The target is a uniaxial stress of 0.38 GPa for HfZnCu2Se4 (I-4). A deviation of up to 0.07 GPa is acceptable. We change the strain along [001] under uniaxial stress and calculate with PBEsol in VASP 6.6.1. Keep in mind that only a few settings are available. They are -2, -1, +1 and +2 %.

First we try −2 %. We obtain −0.68 GPa. The current value is too low. Here the physics helps, since more stretching needs more tensile stress. The next setting is therefore +1 %. It gives 0.37 GPa. This result is within the tolerance. No more runs are needed.